Which strain along [100] under uniaxial stress gives CsSnI2Br (P4/mmm) the maximum zone-centre phonon frequency without LO shift I want

To find the strain along [100] under uniaxial stress at which the maximum zone-centre phonon frequency without LO shift of CsSnI2Br (P4/mmm) comes to 62.7 cm⁻¹, give or take 1.0 cm⁻¹, I did a series of PBEsol runs in VASP 6.6.1. The only settings available for runs are -1.5, -0.75, 0, +0.75 and +1.5 %.

First run: 0 %, result 54.1 cm⁻¹. Since the result is too low and I could not yet tell which way to move, I tried -0.75 %: 62.6 cm⁻¹. This lies within the tolerance, which ends the search after two runs.